At which share of Sb replaced by As does the mean nearest-neighbour distance of GaIn4Sb5 (Imm2) come to 2.562 Å, within 0.007 Å? Runs with PBEsol in GPAW were made to find out. Runs were possible only at the following settings: 0, 40, 60, 80 and 100 %.

The search began at 0 %, which gave 2.747 Å.

After the first run at an extreme setting gave a value that was too high, the search was limited to settings on one side. The result for 60 % was 2.605 Å.

From the last two runs, a linear estimate pointed to about 78 %. At 80 %, the nearest setting available, the result was 2.583 Å.

A linear estimate from the last two runs put the target at about 99 %. The run was made at 100 %, the nearest available, and gave 2.565 Å.

The result fell within the tolerance, and no further runs were needed.